### Selecting, from point defects in crystals that contain zinc, a crystal of given gap between filled and empty levels

This section searches 14 point defects in crystals that contain zinc for one whose gap between filled and empty levels equals 2.048 eV, allowing a deviation of 0.100 eV. Each candidate is calculated separately in the unnamed plane-wave code with HSE06. Earlier calculations provide the distance to the site's neighbours for every candidate. These values are collected below.

```
candidate     crystal structure                      defect  mean distance to neighbours (Å)
ZnSe                   wurtzite  Pb-doped, cell of 36 atoms                            2.869
Zn2Sn2Sb3As                  C2  In-doped, cell of 32 atoms                            2.770
ZnGeAs2                   I-42d  Pb-doped, cell of 40 atoms                            2.663
ZnGa2O4                  spinel  As-doped, cell of 28 atoms                            2.118
Mg2Zn2HgSe5               I-4m2   I-doped, cell of 50 atoms                            2.935
KZn2BBr2O3                  R32   S-doped, cell of 36 atoms                            1.857
Cu2ZnSnS4                 I-42m                      20% Hf                            2.409
Mg2Zn2Hg3Te7                 Cm                    4.76% Sb                            2.717
ZnSnO3                      R-3  Ge-doped, cell of 40 atoms                            2.278
Mg2ZnSe2S                Cmc2_1  Cu-doped, cell of 48 atoms                            2.389
ZnSnAs2                   I-42d  Pb-doped, cell of 32 atoms                            2.691
ZnTe                zinc blende                    6.25% Cd                            2.805
InGaZnO4                    R3m  Co-doped, cell of 28 atoms                            1.982
ZnCd5Se2S4                   Cm  Br-doped, cell of 24 atoms                            2.858
```

For point defects in crystals that contain zinc, previous results suggest that the distance to the site's neighbours and the gap between filled and empty levels tend to move in opposite directions: those with a larger distance to the site's neighbours mostly have a smaller gap between filled and empty levels. This serves as a guide in the present search.

Starting with I-doped Mg2Zn2HgSe5, the calculated gap between filled and empty levels is 0.000 eV.

The result is below the target, which points to a crystal with a smaller distance to the site's neighbours. For Cu2ZnSnS4 with 20% Hf, with a distance to the site's neighbours of 2.409 Å, the value obtained is 1.513 eV.

A linear estimate from the last two results puts the target near a distance to the site's neighbours of 2.223 Å. The closest remaining candidate is Ge-doped ZnSnO3 (2.278 Å), which yields 1.789 eV.

Drawing a straight line through the two most recent results, the target corresponds to a distance to the site's neighbours of roughly 2.155 Å. Among the candidates left, As-doped ZnGa2O4, with 2.118 Å, lies closest, and its calculation gives 2.144 eV.

This crystal is therefore the one that was sought, and the search ends after four runs.